### Finding the right share of Al replaced by Ga for a target mean nearest-neighbour distance in AlP (zinc blende)

At which share of Al replaced by Ga does the mean nearest-neighbour distance of AlP (zinc blende) come to 2.355 Å, within 0.001 Å? I tried to answer this with PBEsol calculations in the unnamed code. The settings available to me were limited to 0, 25, 50, 75 and 100 %.

I began with 75 %, which gives 2.358 Å. The result is too high, and I do not yet know which way to turn. At 50 %, I get 2.362 Å.

The linear estimate from the last two runs is about 94 %. The nearest setting I can use is 100 %, which gives 2.355 Å. That result lies within the tolerance, so three runs were all it took.